We look for the biaxial strain in the (0001) plane at which Sc4InN5 (R-3m) has an in-plane stress of 7.118 GPa, within 0.700 GPa. The runs use PBEsol in VASP 6.6.1. The set of settings for which results can be obtained is limited to -1.5, -0.75, +0.75 and +1.5 %.

The search begins at +0.75 %, where the value is 3.470 GPa. The last result is too low, and more stretching needs more tensile stress. Accordingly, +1.5 % is tried next. It yields 6.728 GPa. With 6.728 GPa at +1.5 %, the condition is fulfilled after two runs.